The question to be answered is at which pressure the maximum atomic spin moment of Li2FeOsN6 (R-3) reaches 0.3 μB, within 0.1 μB. It is answered by calculations with PBE in Quantum ESPRESSO 7.5. The settings at which a calculation may be performed are restricted to 0, 4, 8 and 16 GPa.

The first run, at 0 GPa, gives 1.3 μB. The first run was made at the extreme setting, and the value obtained is too high. Only settings on one side remain, so 4 GPa is taken next. It gives 1.1 μB. From a linear estimate based on the last two results, the target should be reached near 20.0 GPa. The run is therefore made at 16 GPa, the closest setting available, and 0.3 μB is obtained. The value of 0.3 μB at 16 GPa is close enough to 0.3 μB, so no further runs are required.

The table below lists the runs described above, in the order in which they were performed.

| pressure (GPa) | max. spin moment of an atom (μB) |
|---|---|
| 0 | 1.3 |
| 4 | 1.1 |
| 16 | 0.3 |